The aim is a phonon-limited resistivity at 300 K of 11.6 μΩ cm for TaN (P-62m), within 0.1 μΩ cm. The shear strain between [11-20] and [1-100] required is searched for with PBEsol in the unnamed code. No settings other than 0, +1.5, +3 and +4.5 % were considered in the runs.

A first run at 0 % gives 10.7 μΩ cm. A value that is too low was obtained in the first run, which used the extreme setting. Only one side is therefore left, and +3 % is run next, giving 11.0 μΩ cm.

Since the last step fell short, the setting is moved further in the same direction, to +4.5 %. This yields 11.5 μΩ cm. The target is thus met within the tolerance after three runs.